The aim is to determine the biaxial strain in the (0001) plane at which the maximum zone-centre phonon frequency without LO shift of KNaI2 (R-3m) reaches 160 cm⁻¹ to within 1 cm⁻¹. The question is addressed through calculations with PBEsol in GPAW. Runs were possible at -3, -1.5, 0, +1.5 and +3 % only, and the discussion below is confined to these settings.

At 0 %, the initial calculation yields a value of 151 cm⁻¹. This value is below the target, and a single run does not reveal in which direction the setting should change. A second calculation is therefore made at +1.5 %, giving 146 cm⁻¹. Linear estimation from the two latest runs suggests a setting of about -2.7 %. The nearest available choice, -3 %, is calculated next and yields 160 cm⁻¹. The deviation from the target is within the tolerance. The search is accordingly complete after three runs.